Task: find the share of Al replaced by In at which Al2O3 (R-3c) has a lattice parameter c of 14.5283 Å ± 0.0800 Å, using PBEsol in the unnamed code. The available settings are 0, 25, 50, 75 and 100 %, and no others.

The run at 0 % comes first and returns 13.0147 Å. With the starting setting at one end of the range giving too low a value, all remaining candidates lie on one side. Running 50 % gives 13.3407 Å. The step was in the right direction but fell short. Continuing to 75 % gives 14.0628 Å. The linear estimate from the last two runs is about 91 %, so the next run is at 100 %, the closest available setting: 14.5366 Å. The result is close enough to 14.5283 Å, and the search ends here.